### Locating the strain along [001] under uniaxial stress at which HfPbO3 (P4mm) reaches the wanted minimum direct gap

This search fixes the strain along [001] under uniaxial stress for which HfPbO3 (P4mm) reaches a minimum direct gap of 2.60 eV, give or take 0.01 eV. Calculations: PBEsol, GPAW. We can run the calculations only at -1.6, -0.8, 0, +0.8 and +1.6 %.

Starting point −1.6 %. Result: 2.42 eV.

The first run sits at an end of the available settings and comes out too low. That leaves settings on one side only. Next is 0 %, which gives 2.54 eV.

Drawing a straight line through the last two points puts the target near +0.80 %. At +0.8 %, the nearest option, we obtain 2.60 eV.

This is within the tolerance, so the search stops here.